**Screening crystals that contain cadmium by band gap**

Here the task is to find, among 12 crystals that contain cadmium, a crystal with a band gap of 1.565 eV, within 0.100 eV. The band gap is calculated in VASP with r2SCAN, candidate by candidate. All structures used here had first been relaxed with PBE. The candidates and their known mean atomic masses are as follows.

\begin{tabular}{lrr}
\hline
candidate & structure & mean atomic mass (u) \\
\hline
Mg3Cd3SeS5 & P3m1 & 54 \\
CdNiSi2O6 & C2/c & 32 \\
Mg5CdO6 & C2/m & 27 \\
GaCd6Bi & R-3m & 119 \\
MnCdO2 & Pmmm & 50 \\
Cd3PbTe2Se2 & R3m & 120 \\
Cd2SnTe3 & I4/mmm & 121 \\
Cd2SiO4 & I4/mmm & 45 \\
Mg2CdHgSe4 & Pmm2 & 85 \\
Cd3Ge3B2C2 & P-6m2 & 60 \\
CdS & zinc blende & 72 \\
ZnIn4CdO8 & F-43m & 55 \\
\hline
\end{tabular}

Earlier results for crystals that contain cadmium show that those with a higher mean atomic mass mostly have a smaller band gap. This relation guides the choice among the candidates.

1. The search starts with Cd3PbTe2Se2, which gives 0.000 eV.
2. Too low a result calls for a lower mean atomic mass. The choice falls on Mg2CdHgSe4, whose mean atomic mass is 85 u, and it gives 1.367 eV.
3. By a linear estimate, a mean atomic mass of about 80 u should meet the target. Among the remaining crystals, CdS lies nearest with 72 u. Its result is 1.493 eV.

This crystal is therefore the one sought, and the search ends.